Which biaxial strain in the (001) plane brings the density of CdSn3S4 (Pm-3m) to 5.320 g/cm³, give or take 0.010 g/cm³? The answer comes from r2SCAN calculations in VASP 6.6.1. No values are stored for settings other than -2.4, -1.6, -0.8 and 0 %.

First, at -2.4 %: 5.505 g/cm³. So far the result is too high, and stretching a crystal usually lowers its density. This points to -1.6 % as the next setting. It gives 5.433 g/cm³. A straight line through the last two runs reaches the target at about -0.34 %. The nearest available setting is 0 %, which gives 5.291 g/cm³. The runs at -1.6 % and 0 % enclose the target. At -0.8 %, between them, the result is 5.362 g/cm³. Between -0.8 % and 0 %, two neighbouring settings, the results bracket 5.320 g/cm³, but neither is within the tolerance. 0 % is the nearer of the pair and gives 5.291 g/cm³. Drawing a straight line between the two results suggests that the target would be reached at about -0.33 %.